This workflow searches for the biaxial strain in the (110) plane that brings the density of LiIn2Ru (Heusler) to 8.419 g/cm³ (tolerance 0.030 g/cm³). Each run is an LDA calculation in VASP 6.6.1. Only the settings 0, +1.5, +3 and +4.5 % are available for runs in this workflow.

The first run, at +1.5 %, gives 8.513 g/cm³. Because stretching a crystal usually lowers its density and the current value is too high, the workflow selects +4.5 % as the next setting. It returns 8.216 g/cm³. The last two runs, joined by a straight line, point to about +2.4 %. Running at the nearest available setting, +3 %, gives 8.362 g/cm³. No setting meets the tolerance. The target of 8.419 g/cm³ lies between the results for the neighbouring settings +1.5 % and +3 %, but neither is close enough. The nearer is +3 %, at 8.362 g/cm³. A straight line between the two results reaches the target at about +2.4 %.